Target: a product of resistivity and mean free path of 12.706 ×10⁻¹⁶ Ω m², give or take 0.400 ×10⁻¹⁶ Ω m². Candidates: 8 crystals that contain nitrogen. Method: PBEsol in the unnamed code, one crystal per run.

Earlier calculations give the Fermi velocity for each candidate, as follows.

```
candidate  structure  mean Fermi velocity (×10⁵ m/s)
AlMoN2          P3m1                           2.359
TaVN2          P-6m2                           3.059
ZrTaCN           R3m                           7.640
HfNbN2          Pmm2                           3.397
TiVCN            R3m                           4.386
VN           WC type                           2.551
VWCN             R3m                           4.608
HfTiN2           R3m                           4.761
```

Earlier results on crystals that contain nitrogen link the two properties. Where the Fermi velocity is higher, the product of resistivity and mean free path is mostly smaller, and this guides which candidate to try.

The first run, for VN, gives 47.969 ×10⁻¹⁶ Ω m². Too high, so we go to a higher Fermi velocity: ZrTaCN (7.640 ×10⁵ m/s), which gives 9.206 ×10⁻¹⁶ Ω m². Too low, so we go to a lower Fermi velocity: HfTiN2 (4.761 ×10⁵ m/s), which gives 12.784 ×10⁻¹⁶ Ω m². That matches the target of 12.706 ×10⁻¹⁶ Ω m², so this crystal is the one, found after three runs.